Locating a prescribed bulk modulus among crystals that contain indium

Which of 11 crystals that contain indium has a bulk modulus of 170.0 GPa, to within 7.0 GPa? To answer this, candidates are calculated one after another with optB88-vdW, using SIESTA 5.4.2. Earlier calculations give the following values of the mean nearest-neighbour distance for the candidates.

\begin{tabular}{lr}
\hline
candidate & mean nearest-neighbour distance (Å) \\
\hline
InP (zinc blende) & 2.5936 \\
Cs2InAgBr6 (Fm-3m) & 2.9883 \\
InBSbP (R3m) & 2.2266 \\
Al3InN4 (P-43m) & 1.9582 \\
ScAlInN3 (P3m1) & 2.1962 \\
InF3 (R-3c) & 2.1095 \\
In4SbAs3 (P-43m) & 2.7256 \\
Sc2AlInN4 (Cmmm) & 2.1885 \\
InAs (wurtzite) & 2.6881 \\
In2SbP (P3m1) & 2.6782 \\
InCuCl4 (C2/m) & 2.5603 \\
\hline
\end{tabular}

Among crystals that contain indium, earlier results indicate that a larger mean nearest-neighbour distance mostly goes with a lower bulk modulus. The selection of candidates is guided accordingly. The first candidate is In4SbAs3, whose bulk modulus comes out as 45.9 GPa. Since the value falls short of the target, the next candidate was chosen with a smaller mean nearest-neighbour distance. This is InF3, at 2.1095 Å, and the result was 54.0 GPa. Because the result is too low, a candidate with a smaller mean nearest-neighbour distance followed, namely Al3InN4 with 1.9582 Å. The calculated value is 167.2 GPa. The result matches the target of 170.0 GPa, so this is the crystal that was looked for.